The density of Al2GaInO6 (Cm) should reach 5.39 g/cm³, within 0.01 g/cm³. The biaxial strain in the (010) plane needed for this is found by LDA calculations in SIESTA 5.4.2. Results can be obtained for -1.5, -0.75, 0, +0.75 and +1.5 %, but not for intermediate or other settings.

We start at 0 % and obtain 5.28 g/cm³. Because stretching a crystal usually lowers its density, a value that is too low points to the next setting, -0.75 %. It gives 5.33 g/cm³. A linear estimate from the last two runs gives about -1.65 %. The closest setting available is -1.5 %, which yields 5.38 g/cm³. With the target of 5.39 g/cm³ met within tolerance, no further run is needed. The search took three runs.